This section searches for the pressure at which ReB2 (P6_3/mmc) has a lattice parameter c of 7.395 Å, within 0.002 Å. The runs use LDA in SIESTA. Results are available for 0, 2, 4 and 8 GPa, and nowhere in between.

The search opens with a run at 4 GPa, which gives 7.385 Å.

The value so far is too low. Since pressure usually shortens the lattice parameters, the next run uses 2 GPa, which gives 7.395 Å. Since this lies within the tolerance of the target, no further runs are needed.